The question considered is which biaxial strain in the (0001) plane brings the density of Ga3As2P (P3m1) to 4.638 g/cm³, with a tolerance of 0.006 g/cm³. It is answered by PBE calculations in VASP. Calculations are available only at the following settings: 0, +0.5, +1 and +1.5 %.

A first calculation at +0.5 % gives 4.711 g/cm³. As stretching a crystal usually lowers its density, and the value obtained so far was too high, the search continued with +1.5 %. The result was 4.637 g/cm³. The result is close enough to 4.638 g/cm³, so no further runs are needed. The search took two runs.